**Finding a crystal of a chosen exciton binding energy among crystals of two elements**

Among 9 crystals of two elements, one with an exciton binding energy of 0.34 eV, within 0.03 eV, is to be found. Candidates are calculated one at a time with HSE06+BSE in VASP. The geometries used here come from an earlier relaxation with r2SCAN.

Values of refractive index at 589 nm with excitons from earlier calculations are given for each candidate in the table below.

| candidate | refractive index at 589 nm, with excitons |
|---|---|
| CaCl2 (fluorite) | 1.94 |
| CaCl2 (rutile) | 1.85 |
| Ta2O5 (Pmmn) | 2.28 |
| ZrO2 (I4_1/amd) | 2.16 |
| CaF2 (P-62m) | 1.62 |
| Ta2O5 (C2/m) | 2.09 |
| P3N5 (Imm2) | 2.28 |
| SiS2 (P3_221) | 2.54 |
| Rb2O (antifluorite) | 2.16 |

Previous results for crystals of two elements indicate that a higher refractive index at 589 nm with excitons mostly comes with a smaller exciton binding energy. Candidates were chosen with this in mind. The search starts with Rb2O, for which an exciton binding energy of 0.62 eV is obtained. Too high. Next comes Ta2O5 (Pmmn), whose refractive index at 589 nm with excitons is higher (2.28). Result: 0.59 eV. Above target, so the next candidate has a higher refractive index at 589 nm with excitons: SiS2 at 2.54, giving 0.34 eV. This crystal matches the target, so the search is stopped. Total: three runs.